A search over strain along [100] under uniaxial stress for a chosen minimum direct gap of AlGaIn2N4 (Cm)

To find the strain along [100] under uniaxial stress at which AlGaIn2N4 (Cm) had a minimum direct gap of 0.489 eV, within 0.006 eV, a series of PBEsol calculations was run in ABINIT. The calculations were restricted to the settings -0.75, 0, +0.75 and +1.5 %, and no other values were accessible.

The search began at -0.75 %, which gave 0.609 eV.

Since the first run was at the limit of the range and gave too high a value, every remaining candidate lay on one side of it. The following run used 0 % and returned 0.574 eV.

A linear estimate from the last two runs put the target at about +1.82 %, so the next run was made at the nearest available setting, +1.5 %. It gave 0.493 eV.

This was within the tolerance, and the search ended there.